This search addresses the biaxial strain in the (001) plane at which Be2C (antifluorite) attains a volume per atom of 6.89 Å³ (tolerance 0.02 Å³), using UPET 0.3.1 at the PET-OMAD-S level. Calculations were restricted to -1.6, -0.8, 0, +0.8 and +1.6 %.

An initial run at 0 % yields 6.69 Å³. Because stretching a crystal usually gives it more volume and the current value was too low, +0.8 % was chosen for the next run, giving 6.80 Å³. A straight line through the last two runs reaches the target at about +1.45 %. The nearest available setting, +1.6 %, gives 6.90 Å³. The target of 6.89 Å³ is thus met within the tolerance, and no further runs were required.